At which biaxial strain in the (0001) plane does Li8HfO6 (R-3) have a minimum direct gap of 5.59 eV? A deviation of up to 0.02 eV is accepted. The search uses PBEsol calculations run in SIESTA. No runs can be made at settings other than -1, 0, +1 and +2 %.

The first setting is 0 %. It yields 5.47 eV.

The result lies below the target. The direction of change is not yet known. A second run follows at -1 %. It gives 5.59 eV. The tolerance is met. The search concludes with two runs in total.